Using r2SCAN calculations in VASP 6.6.1, one crystal at a time, we look among 13 crystals of space group I4/mmm for a volume per atom of 14.49 Å³, within 0.70 Å³. The mean atomic mass is already known for every candidate and is listed in the table below.

| candidate | mean atomic mass (u) |
|---|---|
| LaGe2 | 94.7 |
| HfPd2 | 130.4 |
| Ca2HfO4 | 46.1 |
| Sr2ZrO4 | 47.2 |
| RbCuO | 55.0 |
| Ba2CuWO6 | 61.8 |
| Ba2CdN2 | 83.0 |
| W3As4 | 121.6 |
| Sc2TeO2 | 49.9 |
| CaCo2As2 | 61.6 |
| Hf2Ag | 155.0 |
| HgPb2Te2Se | 158.2 |
| Ba4Sb2O | 115.5 |

Earlier results for crystals of space group I4/mmm show that those with a higher mean atomic mass mostly have a larger volume per atom, and we use this to guide the choice among the candidates. For CaCo2As2, our first candidate, the result is 16.24 Å³. We are above the target and therefore move to a lower mean atomic mass. For Sc2TeO2, at 49.9 u, we find 16.32 Å³. With Sc2TeO2 the value moved the wrong way, which shows that the mean atomic mass is not the only thing that matters. We carry on. Since the result is too high, we choose Ca2HfO4, whose mean atomic mass of 46.1 u is lower. The calculation gives 14.07 Å³. This crystal is therefore the one we were looking for.